The question was which biaxial strain in the (0001) plane brings the volume per atom of Ga4Tl4Se5S3 (P3m1) to 24.84 Å³, give or take 0.06 Å³. I answered it with LDA runs in SIESTA 5.4.2. Keep in mind that the settings are limited to -2, -1, 0, +1 and +2 %.

First I tried 0 %. The result was 25.10 Å³. The value so far is too high. We know that stretching a crystal usually gives it more volume. So I tried -2 % next. It gives 24.48 Å³. A straight line through the two latest results hits the target near -0.8 %. The nearest setting is -1 %, and there the result was 24.81 Å³. This lies within the tolerance of the target. The search took three runs.